## Finding the biaxial strain in the (001) plane that gives SiGe2SnO8 (P2/m) a chosen in-plane stress

Which biaxial strain in the (001) plane gives SiGe2SnO8 (P2/m) an in-plane stress of -4.413 GPa, to within 0.400 GPa? Rigid-ion Morse runs in LAMMPS settle this. The accessible settings are limited to -1, -0.5, +0.5 and +1 %.

At +1 % the first run gives 4.321 GPa. The result so far is too high. As more stretching needs more tensile stress, the search moves to -0.5 %, which yields -2.256 GPa. By a straight line through the last two points, the target lies at about -0.99 %. -1 % is nearest and gives -4.642 GPa. The target -4.413 GPa is met within the tolerance, and the search ends.